For NiCu9Pt2 (P4/mmm), the biaxial strain in the (110) plane is sought that brings the mean nearest-neighbour distance to 2.47 Å, within 0.01 Å, using LDA calculations in VASP 6.6.1. No setting other than -3, -2, -1 and 0 % can be run.

The first run, at 0 %, gives 2.51 Å.

So far the result is too high. Because stretching a crystal usually moves its atoms apart, the search moves to −2 %. The result there is 2.47 Å. This matches the target within the tolerance. The search ends here, after two runs.